Maximum zone-centre phonon frequency without LO shift target across crystals of space group P2/m

Search across 12 crystals of space group P2/m. Target maximum zone-centre phonon frequency without LO shift: 275.7 cm⁻¹ ± 20.0 cm⁻¹. Each candidate is run with PBEsol in VASP. For each candidate, mean nearest-neighbour distance is already known from earlier calculations:

| candidate | mean nearest-neighbour distance (Å) |
|---|---|
| BaSrSb4O12 | 2.0744 |
| CoNiSe4 | 2.3687 |
| MgGaSe2I | 2.6152 |
| Si5Ge | 2.3586 |
| Al2CoNi | 2.4730 |
| Sc2AlGa3N6 | 2.1172 |
| YGa2InN4 | 2.1597 |
| NaLiO4 | 1.6157 |
| MgAlSe2I | 2.5929 |
| LuScIn2N4 | 2.2914 |
| HfTiMo2 | 2.6841 |
| MgInSe2I | 2.6819 |

Earlier results on crystals of space group P2/m show a trend: where mean nearest-neighbour distance is larger, maximum zone-centre phonon frequency without LO shift is mostly lower. Candidates are chosen with this in mind.

1. Starting with MgAlSe2I, the maximum zone-centre phonon frequency without LO shift comes out as 373.8 cm⁻¹.
2. This is too high, so a crystal with a larger mean nearest-neighbour distance comes next: HfTiMo2, whose mean nearest-neighbour distance is 2.6841 Å. It gives 267.0 cm⁻¹.

The result is close enough to 275.7 cm⁻¹, so this crystal is the one. Search finished.